## The thickness of a film with (110) faces at which BN (zinc blende) attains a specified mean nearest-neighbour distance

At which thickness of a film with (110) faces does the mean nearest-neighbour distance of BN (zinc blende) reach 1.528 Å, within 0.003 Å? This is determined here through MACE-MPA-0 calculations in MACE. The admissible settings are limited to 3.8, 6.4, 9 and 11.5 Å.

At 6.4 Å, the initial calculation yields 1.510 Å. The value falls short of the target, and one run alone does not indicate the direction of change. A second run at 11.5 Å yields 1.538 Å. As 6.4 Å and 11.5 Å bracket the target, the search continues at 9 Å, which lies between them. The value there is 1.529 Å. The target is thereby reached within the tolerance, which ends the search after a total of three runs.

The table below lists all runs described above, in the order in which they were carried out.

<table>
<tr><th>thickness (Å)</th><th>mean nearest-neighbour distance (Å)</th></tr>
<tr><td>6.4</td><td>1.510</td></tr>
<tr><td>11.5</td><td>1.538</td></tr>
<tr><td>9</td><td>1.529</td></tr>
</table>